The density of WSnO5 (Pmn2_1) depends on the pressure. Runs with SevenNet-l3i5 in SevenNet are used to find where it comes to 6.420 g/cm³, within 0.020 g/cm³. Runs can only be done at 0, 3, 6 and 9 GPa. Nothing in between is available.

We start at 0 GPa and obtain 6.204 g/cm³. The value so far is too low. Since pressure raises the density, the next run moves to 6 GPa, which gives 6.434 g/cm³. This meets the tolerance, which ends the search after two runs. An exact value of 6.420 g/cm³ would lie at about 5.63 GPa, by interpolation between runs.